## Protocol: setting the lattice parameter a of Si8GeC7 (P3m1) through the pressure

The aim of this experiment is to find the pressure at which Si8GeC7 (P3m1) has a lattice parameter a of 3.061 Å, with a tolerance of 0.001 Å. The runs use rev-vdW-DF2 in VASP. Calculations are available only at the following settings: 0, 1, 2 and 4 GPa.

We begin at 2 GPa, which yields 3.055 Å. Because pressure usually shortens the lattice parameters, a result that is too low tells us which side to search next. The protocol takes 0 GPa and obtains 3.067 Å. A linear estimate from the last two points puts the target near 1.0 GPa, so the run is made at 1 GPa, the closest setting available, and gives 3.061 Å. This value satisfies the tolerance, so the protocol stops at this point.